To find which of 15 crystals of space group P4mm reaches a formation energy of −3.7056 eV/atom (within 0.1000 eV/atom), I calculated candidates one after the other using SCAN in VASP.

The table below collects the mean nearest-neighbour distance of the candidates from earlier calculations.

```
candidate	mean nearest-neighbour distance (Å)
Sr2ZrTiO6	2.122
BaPd2GeP	2.701
WMoSi2Ge2	2.605
CaHfO3	2.082
TaWSi2Ge2	2.645
BaTaNO2	2.115
ZrTiSn2O6	2.024
CaTiPb2O6	2.075
HfSnO3	2.079
NbWSi2Ge2	2.651
TiAlCoNi	2.489
BaPd2AsP	2.632
MgHfO3	1.993
SrTaNO2	2.076
TiAlCoAg	2.540
```

Earlier results for crystals of space group P4mm show that those with a larger mean nearest-neighbour distance mostly have a higher formation energy as well, so I used that to guide the choice.

Starting with Sr2ZrTiO6, I got a formation energy of −3.5684 eV/atom. Since the result was too high, I moved to a crystal with a smaller mean nearest-neighbour distance, CaHfO3 (2.082 Å), and got −3.6384 eV/atom. This one fits, and the search ended after two runs.